We want the minimum direct gap of Cd2PCl (R3m) to come to 1.72 eV, give or take 0.08 eV, by changing the thickness of a film with (11-20) faces. Each run is a calculation with r2SCAN in GPAW 26.7.0. Only the following settings are available for runs: 4.3, 6.5, 8.6 and 10.8 Å.

At 10.8 Å, the starting point, the result is 1.15 eV.

An initial calculation at the limit of the range gave a value below the target. Only settings in one direction are therefore left, and 6.5 Å follows with 1.69 eV.

We have reached the target of 1.72 eV within the tolerance, which ends the search.